Target: a volume per atom of 27.574 Å³, within 0.500 Å³. The candidates are 12 crystals of space group Amm2 that contain arsenic. Their volume per atom is calculated one by one with MACE-MPA-0 in MACE 0.3.16.

Each candidate's mean atomic mass is given in the following table.

| candidate | mean atomic mass (u) |
|---|---|
| Cu8SbAs3 | 71 |
| Al2Ga2In4Sb3As5 | 87 |
| Al4AsP3 | 34 |
| In4AsP3 | 78 |
| Al2GaInSbAs3 | 73 |
| Eu2Rh4Si3As | 87 |
| Al2Ga2In4SbAs7 | 81 |
| Al2Ga2As3P | 56 |
| Ga3InAsP3 | 61 |
| Ga3InAsN3 | 55 |
| Ga4AsP3 | 56 |
| Ca8Bi3AsO2 | 75 |

Among crystals of space group Amm2 that contain arsenic, a higher mean atomic mass mostly goes with a larger volume per atom. Earlier results show this. The choice of candidate follows from it.

The first candidate is Al2GaInSbAs3. Its volume per atom comes out at 26.367 Å³.

Too low. The next pick is In4AsP3, whose mean atomic mass is higher, at 78 u. The result is 27.365 Å³.

In4AsP3 gives 27.365 Å³. That meets the target of 27.574 Å³. The search took two runs.